# Selection of a crystal with a specified ionisation energy from films with (11-20) faces

The search concerned 9 films with (11-20) faces. An ionisation energy of 5.5 eV, with a tolerance of 0.1 eV, was to be found, and the candidates were calculated one at a time at the LDA level with VASP 6.6.1.

The candidates are listed below together with their band gap, taken from earlier calculations.

| candidate | crystal structure | film | band gap (eV) |
|---|---|---|---|
| InAgAsI(11-20) | R3m | 4.3 Å | 1.7 |
| ScInO3(11-20) | R3c | 8.0 Å | 2.3 |
| Zr2SN2(11-20) | P6_3/mmc | 3.6 Å | 0.9 |
| Al5AsP4(11-20) | R3m | 3.9 Å | 2.1 |
| B3SbAsP(11-20) | P3m1 | 6.8 Å | 0.2 |
| ScInCdO4(11-20) | R3m | 8.5 Å | 1.6 |
| CdPbTe2(11-20) | R-3m | 8.7 Å | 0.4 |
| ScAlN2(11-20) | R3m | 9.7 Å | 2.0 |
| MgGaInO4(11-20) | R3m | 6.6 Å | 1.9 |

For films with (11-20) faces, it was found earlier that the ionisation energy is mostly higher where the band gap is larger. This trend is used in selecting candidates.

1. The search was started with Al5AsP4(11-20). Its ionisation energy was found to be 6.1 eV.
2. The value exceeds the target. Accordingly, ScInCdO4(11-20), whose band gap is smaller at 1.6 eV, was calculated next and yielded 5.7 eV.
3. A result above the target was obtained, so CdPbTe2(11-20) was selected, having a smaller band gap of 0.4 eV. The calculation gave 4.9 eV.
4. The value falls short of the target. Accordingly, Zr2SN2(11-20), whose band gap is larger at 0.9 eV, was calculated next and yielded 5.6 eV.

This crystal is therefore the one that was sought, and the search is ended.